Goal: a band gap of 0.811 eV (tolerance 0.004 eV) for GeSnSe2 (Pmn2_1), by adjusting the strain along [100] under uniaxial stress. Method: r2SCAN in VASP. I took the structures from an earlier relaxation at the r2SCAN+rVV10 level. Calculations can be carried out at -0.5, 0, +0.5 and +1 % and at no other setting.

Starting point: +1 %, result 0.841 eV. Because the first result was too high at the extreme setting, only one side of the range is left to search. I took 0 % next and obtained 0.785 eV. The linear estimate from the two latest runs is +0.46 %. Taking the nearest setting, +0.5 %, I obtained 0.814 eV. The result lies within the tolerance of the target, so no further runs are needed.